Our aim is a mean nearest-neighbour distance of 2.5774 Å for Nb2Mo2Se5S (Pm), within 0.0005 Å, by choosing the biaxial strain in the (001) plane. We find the right setting through GFN1-xTB calculations done with tblite 0.8.0. Calculations can be run only at the settings 0, +0.8, +1.6 and +2.4 %.

We start with +0.8 % and obtain 2.5741 Å. We know that stretching a crystal usually moves its atoms apart. With the current value too low, this points to +2.4 % as the next setting, and the run there gives 2.5795 Å.

A linear estimate from the last two runs points to about +1.78 %. The nearest setting we can use is +1.6 %, and it gives 2.5771 Å. This is within the tolerance, so the search ends here.